Finding a crystal with a chosen band gap among crystals that contain selenium

Among 11 crystals that contain selenium, one with a band gap of 0.77 eV (tolerance 0.06 eV) is sought. Each candidate is calculated separately, HSE03 in VASP. The calculations used structures previously relaxed with PBEsol. Each candidate's mean atomic mass is known in advance, as follows:

```
candidate            mean atomic mass (u)
PdPtSe4 (P2_1/c)                   102.90
InTlSe2 (I4/mcm)                   119.29
HgSe (rock salt)                   139.78
MgSnPbSe3 (P3m1)                    97.85
CaZnSe2 (P3m1)                      65.85
Be3CdSeS3 (R3m)                     39.32
Mg2Hg4Te3Se3 (P3m1)                122.56
AgBiSe2 (R-3m)                     118.70
Eu4Te2SeS (P4/mmm)                 121.76
Cr2CdSe4 (spinel)                   76.04
ZnCdSe2 (P3m1)                      83.93
```

In earlier results for crystals that contain selenium, mean atomic mass and band gap mostly move in opposite directions: a higher mean atomic mass goes with a smaller band gap. The next candidate is chosen on that basis. First candidate: AgBiSe2, band gap 0.50 eV. The result is too low. Moving to a lower mean atomic mass, PdPtSe4 at 102.90 u gives 0.80 eV. This crystal matches the target within the tolerance, which ends the search after two runs.